The aim was to find the share of S replaced by I for which CdZnS2 (P3m1) has a maximum gap near the Fermi level of 1.56 eV, to a tolerance of 0.02 eV. Calculations were carried out with revPBE in GPAW 26.7.0. Structural relaxation had been performed separately, using PBEsol, before the properties were calculated. Runs are available at 0, 5.56, 12.5 and 25 % and at no other settings.

The first run was performed at 5.56 % and gave 1.52 eV.

The value is too low, and one point alone does not indicate the direction of the trend. A second run at 12.5 % gave 1.32 eV.

Since the change was in the wrong direction, the next run was placed on the other side, at 0 %, which yielded 1.56 eV.

With this value inside the tolerance, the search was concluded.